Strain along [1-100] under uniaxial stress required for a target density in TiMoTe4 (P-6m2)

The aim was a density of 6.90 g/cm³ for TiMoTe4 (P-6m2), with a tolerance of 0.01 g/cm³, reached by varying the strain along [1-100] under uniaxial stress. All runs were done in Quantum ESPRESSO at the rev-vdW-DF2 level. Runs were available for -1, 0, +1 and +2 %, and only for these.

At +2 %, the starting point, the result was 6.81 g/cm³.

The value so far was too low. Because stretching a crystal usually lowers its density, the next run used 0 %, which gave 6.87 g/cm³.

A linear estimate from the last two runs put the target at about -1.0 %. The run was made at -1 %, the closest setting available, and gave 6.90 g/cm³.

The result lay within the tolerance of the target, so no further runs were made.